Candidates among crystals of space group C222 for a required Debye temperature

The task is to find, among 9 crystals of space group C222, one whose Debye temperature equals 196 K within 6 K. Each candidate is calculated in turn with the unnamed plane-wave code at the PBE level. Earlier calculations have given the volume per atom for every candidate. These values are collected below.

| candidate | volume per atom (Å³) |
|---|---|
| WMo2Sn6 | 19.909 |
| Zr3HfO8 | 14.511 |
| TiSn3O8 | 13.610 |
| W2MoSn6 | 19.912 |
| AlGa4InAs6 | 24.565 |
| Zr3TiO8 | 13.834 |
| In6AsP5 | 26.946 |
| Cd6TeSeS4 | 28.165 |
| Ti3SnO8 | 12.371 |

For crystals of space group C222, a lower Debye temperature has mostly been found together with a larger volume per atom in earlier results, and candidates are chosen on this basis. A first calculation is made for Zr3TiO8, giving 430 K. As the value lies above the target, Cd6TeSeS4 is selected, having a larger volume per atom of 28.165 Å³. It gives 197 K. The search is ended here, since this crystal is the one sought. It was found after two runs.